Among 15 crystals that contain tantalum, we look for a formation energy of -1.67 eV/atom, within 0.10 eV/atom, by computing one candidate at a time with r2SCAN in VASP.

The table below gives the mean nearest-neighbour distance of every candidate from earlier calculations.

```
candidate	structure	mean nearest-neighbour distance (Å)
TaW	Ama2	2.654
Ta3NbSe10	Pmm2	2.466
ZrTa3C4	Pmmm	2.242
Ta2NbW3	Cmmm	2.780
Hf3Ta2N5	C2/m	2.207
Sr2HfTaO6	I4/m	2.154
KSrTaNbO6	F-43m	2.171
Ta3Nb3C2N	P3	2.170
TaNbAl10	R-3	2.734
SrTa2PbO6	P4/mmm	2.184
SrCaTaGaO6	I-4	2.090
Ba2TaAlO6	P4/mmm	2.134
HfTa2WC4	R3m	2.225
TaPb2BiO6	C2/m	2.133
MgScTaAs	Pmmn	2.631
```

For crystals that contain tantalum, a larger mean nearest-neighbour distance mostly goes with a higher formation energy in earlier results. We use this trend to choose the next candidate.

Our first calculation, for Ta3NbSe10, gives -0.49 eV/atom. To bring the value down, we move to ZrTa3C4, which has a smaller mean nearest-neighbour distance (2.242 Å). Its result is -0.83 eV/atom. The value exceeds the target. We therefore choose SrCaTaGaO6, whose mean nearest-neighbour distance is smaller at 2.090 Å, and obtain -3.06 eV/atom. From a straight line through the two most recent results, the target corresponds to a mean nearest-neighbour distance of about 2.185 Å. The closest remaining crystal is SrTa2PbO6 (2.184 Å), with a result of -2.70 eV/atom. The result lies below the target, which points to HfTa2WC4 with its larger mean nearest-neighbour distance of 2.225 Å. It yields -0.64 eV/atom. A smaller mean nearest-neighbour distance should lower the result, so we calculate Hf3Ta2N5, with 2.207 Å, and find -1.61 eV/atom. With this result inside the tolerance, the search identifies this crystal and concludes after six runs.